Calculations with r2SCAN, performed in GPAW, are used to locate the share of N replaced by C at which Ta3NbN4O4 (Cm) has a gap between filled and empty levels of 0.32 eV, within 0.03 eV. Within this study, a crystal can be computed at 0, 8.33, 12.5 and 25 % only.

A first calculation at 12.5 % yields 0.41 eV. The value exceeds the target. Since one point alone gives no direction, a further run follows at 0 %, yielding 2.39 eV. The change was in the wrong direction, and the next calculation is placed on the other side, at 25 %. The result is 0.33 eV. The value is acceptably close to 0.32 eV, and no further runs are required.